# Finding the pressure at which MgAlGaSe4 (I-4) reaches a given lattice parameter a

We wish to determine the pressure for which MgAlGaSe4 (I-4) has a lattice parameter a of 5.66 Å, allowing a tolerance of 0.01 Å. Each trial is a calculation with PET-MAD-S 1.6+D3(BJ), carried out in UPET. The admissible settings for a run are 0, 1, 2 and 4 GPa. No other values can be treated.

The first run, at 0 GPa, gives 5.71 Å. We know from physics that pressure usually shortens the lattice parameters. With the present value too high, the appropriate next setting is 1 GPa, and the calculation there gives 5.65 Å. The result therefore meets the target within the tolerance. In total, two runs were needed. For reference, interpolation between the runs gives about 0.83 GPa as the setting for exactly 5.66 Å.